At which thickness of a film with (10-10) faces does the surface energy of InP (wurtzite) come to 0.582 J/m², to within 0.006 J/m²? Calculations with LDA in GPAW are used to find out. Runs are limited to 3.6, 7.1, 10.7 and 14.3 Å.

Run 1 at 7.1 Å gives 0.677 J/m². This is above the target. Since one run does not show which direction to take, a second run is made at 10.7 Å. It gives 0.693 J/m². The previous step led away from the target, so 3.6 Å, on the other side, is tried next. The result is 0.582 J/m². The result is within the tolerance, so no further runs are needed. Total: three runs.